Candidates from films with (100) faces with a target work function

Candidates: 16 films with (100) faces. Target: a work function of 4.07 eV, within 0.04 eV. Method PBEsol, code GPAW 26.7.0, one candidate per run. Previously calculated mean nearest-neighbour distance for each candidate:

| candidate | crystal structure | film | mean nearest-neighbour distance (Å) |
|---|---|---|---|
| NbPSe(100) | Immm | 5.1 Å | 2.43 |
| Si5Ge4C(100) | Imm2 | 7.5 Å | 2.19 |
| SnP(100) | I4mm | 7.6 Å | 2.58 |
| TiSi(100) | Cmmm | 14.5 Å | 2.61 |
| Sn(100) | I4_1/amd | 17.5 Å | 2.99 |
| V3B4(100) | Immm | 5.9 Å | 1.93 |
| Ta9Ga4B2(100) | – | 10 Å, B at the surface | 2.44 |
| BaMgGe(100) | P4/nmm | 11.6 Å | 2.96 |
| YVAl6(100) | I4mm | 4.0 Å | 2.69 |
| TaNb(100) | Cmmm | 6.5 Å | 2.73 |
| Zr5Ga9Cd6(100) | – | 10 Å, Cd at the surface | 2.80 |
| MgPb(100) | C2/m | 16.4 Å | 3.12 |
| PdRuSiGe(100) | P2_1 | 9.6 Å | 2.46 |
| RhGe(100) | Pnma | 8.5 Å | 2.45 |
| CeCu2Ge2(100) | I4/mmm | 4.1 Å | 2.52 |
| NbReGe4(100) | C2/m | 16.5 Å | 2.64 |

For films with (100) faces, previous results link a larger mean nearest-neighbour distance to a smaller work function in most cases, which informs the next choice.

For Ta9Ga4B2(100), the first candidate, the work function comes out as 4.29 eV.

The result exceeds the target. Next is a crystal with a larger mean nearest-neighbour distance, SnP(100) (2.58 Å), which gives 4.65 eV.

With SnP(100), the result went the wrong way, so the mean nearest-neighbour distance is not all that counts. The search goes on from here. To bring the value down, Sn(100) is taken next, with a larger mean nearest-neighbour distance of 2.99 Å. It gives 4.10 eV.

The target value 4.07 eV is met by this crystal, and the search stops.